Our target is a maximum zone-centre phonon frequency without LO shift of 1161 cm⁻¹ for BN (wurtzite), with a tolerance of 4 cm⁻¹. The quantity to vary is the biaxial strain in the (0001) plane. Calculations are done with PBEsol in VASP 6.6.1. The allowed settings are -3, -1.5, 0, +1.5 and +3 %, and no others.

Start with a run at 0 %. This gives 1116 cm⁻¹. We are below the target. To find the direction, we make a second run at +3 %. It yields 1081 cm⁻¹. A straight line through the last two runs reaches the target at about -3.9 %. The nearest available setting is -3 %. It gives 1160 cm⁻¹. That is close enough to 1161 cm⁻¹. No further run is needed.